### Setting biaxial strain in the (110) plane for a target density in PbTiO3 (P4mm)

The question is at which biaxial strain in the (110) plane the density of PbTiO3 (P4mm) reaches 8.054 g/cm³, within 0.008 g/cm³. Calculations with PBEsol in VASP answer it. The permitted settings are -1.5, -1, -0.5 and 0 %. Runs at other settings are not possible.

Starting at 0 % gives a value of 7.998 g/cm³.

The value so far is too low. It is known that stretching a crystal usually lowers its density. The next setting is chosen on the side this points to. That setting is -0.5 %. It gives 8.052 g/cm³. This lies within the tolerance, and the search ends.